Among 13 crystals of three elements, I looked for one with a maximum zone-centre phonon frequency without LO shift of 152.9 cm⁻¹ (within 20.0 cm⁻¹), calculating candidates one by one with r2SCAN in VASP.

Earlier calculations provide the volume per atom for every candidate, as shown in the following table.

| candidate | volume per atom (Å³) |
|---|---|
| GdNiSb (half-Heusler) | 21.62 |
| GaAlN2 (P-4m2) | 10.91 |
| TlAgSe (Pnma) | 24.76 |
| CsGeBr3 (cubic perovskite) | 33.85 |
| CuAgPt2 (P4/mmm) | 14.95 |
| RuMoSi (half-Heusler) | 16.12 |
| Cu2CN2 (I4/mmm) | 12.19 |
| VMoN2 (P-3m1) | 9.31 |
| VGe2B (P3m1) | 15.29 |
| SrAl2P2 (P6_3/mmc) | 22.77 |
| Sr3SnO (Pm-3m) | 27.36 |
| SrMoO3 (cubic perovskite) | 12.58 |
| GaInSb2 (R3m) | 32.07 |

The choice of the next candidate is guided by earlier results for crystals of three elements, in which a larger volume per atom mostly coincided with a lower maximum zone-centre phonon frequency without LO shift. The calculation for CuAgPt2, the first candidate, gives 205.2 cm⁻¹. Since the result is above the target, I chose a crystal with a larger volume per atom, namely RuMoSi (16.12 Å³), which gave 311.7 cm⁻¹. For RuMoSi, the outcome departed from the target instead of approaching it, indicating that the volume per atom is only a rough guide. Since the result is above the target, I chose a crystal with a larger volume per atom, namely GdNiSb (21.62 Å³), which gave 164.4 cm⁻¹. This is the crystal in question, and the search ends after three runs.